Finding a crystal with a target minimum direct gap among crystals that contain magnesium

Which of 9 crystals that contain magnesium has a minimum direct gap of 3.4 eV, within 0.1 eV? We calculate the minimum direct gap for one candidate at a time, with PBEsol+U in SIESTA. The structures used here come from an earlier relaxation with PBEsol, a different method. Here are the candidates with their known mean atomic mass:

\begin{tabular}{lrr}
\hline
candidate & structure & mean atomic mass (u) \\
\hline
MgTiS3 & R-3 & 33.67 \\
Mg2TaAlO6 & Fm-3m & 35.25 \\
MgTi2O5 & Cmcm & 25.00 \\
MgCr2O4 & I4\_1/amd & 27.47 \\
KMgF3 & cubic perovskite & 24.08 \\
Mg2HfTiO6 & P4/mmm & 37.10 \\
Mg2SeSO8 & Amm2 & 23.97 \\
MgMnO3 & R-3 & 25.45 \\
MgTiSe3 & R-3 & 61.82 \\
\hline
\end{tabular}

Among crystals that contain magnesium, a higher mean atomic mass mostly goes with a smaller minimum direct gap, according to earlier results. This helps us choose.

The first candidate is MgMnO3, with a minimum direct gap of 2.6 eV.

That is too low, so the next crystal should have a lower mean atomic mass: Mg2SeSO8, with 23.97 u. It gives 3.5 eV.

That is close enough to the target of 3.4 eV, so this crystal is the answer.